# Selection by formation energy among crystals that contain mercury

Of 15 crystals that contain mercury, the one whose formation energy equals −0.3476 eV/atom to within 0.0200 eV/atom is to be identified. Calculations are done singly, with AM05 using SIESTA.

The table below lists the mean nearest-neighbour distance of the candidates, taken from previous calculations.

| candidate | structure | mean nearest-neighbour distance (Å) |
|---|---|---|
| ZnHg2Te3 | P3m1 | 2.769 |
| ZnHgPbSe3 | P3m1 | 2.616 |
| MgCd4HgS6 | Cm | 2.518 |
| Zn2CdHgS4 | Cm | 2.393 |
| Ti2HgN2 | P4mm | 2.048 |
| NaLiHgTe2 | P-4m2 | 2.896 |
| CdHgS2 | Ima2 | 2.527 |
| HgZnTe2 | P6_3mc | 2.707 |
| NaAgHgTe2 | P-4m2 | 2.873 |
| HgS | R3m | 2.563 |
| Hg4SiS6 | Cc | 2.359 |
| MgHgS2 | R3m | 2.495 |
| HgS | wurtzite | 2.562 |
| MgCd4HgSe4S2 | Cm | 2.569 |
| Cd3Hg3TeSe2S3 | P31m | 2.570 |

Earlier results for crystals that contain mercury show that those with a larger mean nearest-neighbour distance mostly have a higher formation energy. This trend guides the choice of candidates here. The search began with CdHgS2. Its formation energy came out as −0.5313 eV/atom. As the value is too low, the search moved to a larger mean nearest-neighbour distance, choosing ZnHgPbSe3 (2.616 Å). The calculation gave −0.3720 eV/atom. Too low. Following the rule of thumb, ZnHg2Te3 was chosen next for its larger mean nearest-neighbour distance of 2.769 Å, and it gave −0.1930 eV/atom. Too high. Following the rule of thumb, HgZnTe2 was chosen next for its smaller mean nearest-neighbour distance of 2.707 Å, and it gave −0.2128 eV/atom. The search ends here without a match. On the results so far and the rule that guided the search, the wanted crystal should have a mean nearest-neighbour distance between 2.616 Å and 2.707 Å, yet none of the untried candidates falls in that range. The closest result was that of ZnHgPbSe3, at −0.3720 eV/atom.